We look for the strain along [001] under uniaxial stress at which MnFeCo2Ni4 (C2/m) has a density of 8.772 g/cm³, within 0.009 g/cm³, and run PET-OMat-S calculations in UPET to find it. We pick the answer from -3.6, -2.4, -1.2 and 0 %, because those are the only settings we can run.

We start at 0 % and get 8.656 g/cm³. The current value is too low. Physics tells us that stretching a crystal usually lowers its density. On that basis we pick −2.4 % next and get 8.743 g/cm³.

From the last two runs, a linear estimate gives about −3.2 %. The nearest setting we can use is −3.6 %, and it gives 8.789 g/cm³. No setting reaches 8.772 g/cm³ within the tolerance. The target lies between the results for −3.6 % and −2.4 %, but neither comes close enough. The closest is −3.6 %, with 8.789 g/cm³. A straight line between the two results reaches 8.772 g/cm³ at about −3.2 %.